You wanted to know what thickness of a film with (010) faces brings the minimum direct gap of MgZnCdO3 (Cm) to 1.29 eV, give or take 0.02 eV. I ran PBEsol calculations in VASP to find out. The set-up only allows runs at 5, 6.6, 8.3 and 10 Å, so I can't check any intermediate values.

Starting at 8.3 Å, I obtained 1.38 eV. That is above the target. To see which way the value moves, a second run was needed, and at 6.6 Å it gave 1.52 eV. Since the last step took the value further from the target, I switched to 10 Å, on the other side, which gave 1.30 eV. That falls within the tolerance, so no further runs were needed.